**Locating a prescribed density within crystals that contain gold**

Among 14 crystals that contain gold, one with a density of 11.28 g/cm³, within 0.40 g/cm³, is wanted. Calculations with WC in SIESTA treat one candidate at a time. The table below lists the mean atomic masses of the candidates, which are already known.

```
candidate    structure  mean atomic mass (u)
In4AuPd         P4/mmm                127.11
MgGaAu2       P6_3/mmc                121.99
ZnAu2GeS4        I-42m                 82.52
Ca2AuN            Cmcm                 72.78
GaAuPdSb          P3m1                123.72
Na4MgAu           I422                 52.21
Ta2AgAu           Pmmm                166.69
AlAuSn2          P-3m1                115.34
Au2Pb         I4_1/amd                200.38
AuPt         CsCl type                196.03
In2NiAg2Au        P3m1                116.84
CuAu2Bi        Heusler                166.62
LiAu3       Cu3Au type                149.46
Au4GePb          I-4m2                177.95
```

Earlier results for crystals that contain gold show that those with a higher mean atomic mass mostly have a higher density. This trend guides the choice of the next candidate. We begin with Au2Pb, which gives 15.57 g/cm³. This is too high, so a crystal with a lower mean atomic mass comes next. It is Ta2AgAu, with a mean atomic mass of 166.69 u, and it gives 16.19 g/cm³. For Ta2AgAu, the value moved the wrong way. So the mean atomic mass does not decide the matter alone. The search proceeds. The next candidate, In2NiAg2Au, has a lower mean atomic mass of 116.84 u, since the last result was too high. It gives 11.21 g/cm³. This value is close enough to the target of 11.28 g/cm³. The search among the crystals ends here.